Which of 10 crystals that contain phosphorus has a minimum direct gap of 4.13 eV, to within 0.10 eV? We calculate the minimum direct gap with PBEsol in Quantum ESPRESSO, one candidate at a time.

Earlier calculations have already provided the formation energy for all candidates. They are collected in the following table.

```
candidate          formation energy (eV/atom)
Al2Ga6AsP7 (P3m1)                      −0.420
B4PN3 (P-43m)                          −0.664
Mg3PCl3 (Pm-3m)                        −1.438
Al4AsP3 (Amm2)                         −0.538
CaP2C (R-3m)                            0.032
LiZnPO4 (Pnma)                         −2.179
B3PN2 (Imm2)                           −0.630
AlPO4 (I-4)                            −2.701
CdSiP2 (I-42d)                         −0.206
ScAlP2 (P3m1)                          −0.690
```

Among crystals that contain phosphorus, a higher formation energy has mostly gone together with a smaller minimum direct gap in earlier results, and this guides our choice.

First we calculate CaP2C and find 0.69 eV.

This is too low, so we turn to a crystal with a lower formation energy: Mg3PCl3, whose formation energy is −1.438 eV/atom. It gives 2.31 eV.

The result is below the target. We therefore try LiZnPO4, with a lower formation energy of −2.179 eV/atom, and obtain 4.19 eV.

This is the crystal we were looking for, and the search ends here after three runs.